The aim was to find which of 17 crystals that contain iron had a density of states near the Fermi level of 0.35 states/eV per atom, within 0.03 states/eV per atom. The density of states near the Fermi level was calculated with PBEsol in VASP, one candidate at a time.

Before the search, the mean nearest-neighbour distance of each candidate was known from earlier calculations. The values were these.

```
candidate            mean nearest-neighbour distance (Å)
Al5Fe2Ni3 (C2/m)                                   2.437
Sr2FeCoO6 (P4/mmm)                                 2.039
Fe2Co4AgSi (R-3m)                                  2.355
Fe2Ni5Pt (Pmmm)                                    2.477
BaFeO3 (P6_3/mmc)                                  2.068
FeCo4Ni (P3m1)                                     2.432
Sr2CaFeO4 (Pmmm)                                   2.115
KHf2FeO6 (Pmmm)                                    2.031
ScFe2 (cubic Laves)                                2.558
FeNiPd (Imm2)                                      2.526
FeNi2Pd (R3m)                                      2.488
BaLaFe2O6 (Fm-3m)                                  2.087
LaFeGe (P-62m)                                     2.719
FeSb2 (Pnnm)                                       2.525
MnFe6Co (P4/mmm)                                   2.412
CrFeGe (P6_3/mmc)                                  2.427
FeCo2Au4 (R-3m)                                    2.671
```

Among crystals that contain iron, a larger mean nearest-neighbour distance had mostly gone with a higher density of states near the Fermi level in earlier results, and the candidates were chosen accordingly.

The search started with MnFe6Co, for which the result was 1.01 states/eV per atom. The result exceeded the target, and Sr2FeCoO6, whose mean nearest-neighbour distance was 2.039 Å, was chosen for its smaller mean nearest-neighbour distance. It gave 0.37 states/eV per atom. This crystal was the one sought, and no further candidates were examined.